The share of Y replaced by Sc giving Y4ZrHfO10 (Amm2) a volume per atom of 15.027 Å³ (within 0.100 Å³) is sought. Each run uses r2SCAN in VASP 6.6.1. Runs are available only at 0, 25, 50, 75 and 100 %.

Run 1, at 100 %: 13.510 Å³. Result of the first run is below the target. That run already sat at the limit of the range, so the search can only move one way. 75 % gives 14.021 Å³. A line through the last two results gives about 26 %. Nearest setting is 25 %, result 15.030 Å³. That meets the tolerance. No further runs needed.